This section records a search for the biaxial strain in the plane normal to [001] at which the pressure of W (bcc) equals -5.5 GPa to within 0.4 GPa. All runs used r2SCAN in the unnamed code. The answer has to come from runs at +0.5, +1, +1.5, +2, +2.5 and +3 %, as I cannot run at any other setting.

A first calculation at +2 % gives -7.5 GPa. So far the value is too low. Since stretching a crystal lowers the pressure in it, I moved to +1.5 %, which gives -5.7 GPa. The result meets the target of -5.5 GPa within the tolerance, so the search ends after two runs.